To identify which of 10 crystals that contain selenium has an effective hole mass of 0.409 mₑ within 0.020 mₑ, we calculate the candidates one at a time with MS-B86bl in VASP. Earlier calculations provide the band gap for every candidate, as the following table shows.

| candidate | structure | band gap (eV) |
|---|---|---|
| Sr3SeS2 | P-3m1 | 2.8 |
| GaCuSeS | Cc | 0.6 |
| BaSe | CsCl type | 1.7 |
| SrSe | CsCl type | 1.8 |
| MgSe | rock salt | 2.3 |
| Mg3Te2Se | Immm | 0.8 |
| CaSe | CsCl type | 1.3 |
| Ga2Cu2Se3S | C2 | 0.4 |
| Zn3Te2Se | Imm2 | 1.3 |
| Ba3SeS2 | P-3m1 | 2.5 |

The choice follows a trend from earlier results for crystals that contain selenium: those with a larger band gap mostly show a larger effective hole mass.

1. The search begins with Zn3Te2Se, which yields 0.219 mₑ.
2. Since the result is too low, the next candidate has a larger band gap. For MgSe (2.3 eV), we obtain 0.392 mₑ.

The result identifies this crystal as the one sought.